## The strain along [001] under uniaxial stress that gives ZnPd (P4/mmm) a chosen transverse strain

The target is a transverse strain of -0.3 % for ZnPd (P4/mmm), with a tolerance of 0.1 %. The setting varied is the strain along [001] under uniaxial stress. Each run uses PET-MAD-S 1.6 in UPET 0.3.1. Runs were possible only at the settings -1.6, -0.8, +0.8 and +1.6 %.

At -1.6 %, the calculation yields 0.9 %. The value obtained so far is too high. Since a crystal that is stretched in one direction usually shrinks across it, the search moves to -0.8 %. This run gives 0.5 %. By a linear estimate, the target lies at roughly +0.80 %. The run is made at +0.8 %, the nearest available setting. It returns -0.3 %. The result falls within the tolerance. In total, the search took three runs.